For BAs (zinc blende), the density depends on the biaxial strain in the (001) plane. Runs with PET-OMat-S in UPET 0.3.1 are used to find where it equals 5.18 g/cm³, within 0.02 g/cm³. Only the settings -2.4, -1.2, 0, +1.2 and +2.4 % can be computed.

The search starts at 0 %, where the value is 5.09 g/cm³.
At this stage the value is too low. Because stretching a crystal usually lowers its density, the search moves to -1.2 %. The result is 5.19 g/cm³.
The tolerance is satisfied. The search therefore ends.
The exact target of 5.18 g/cm³ would lie at roughly -1.08 %, by interpolation between the runs.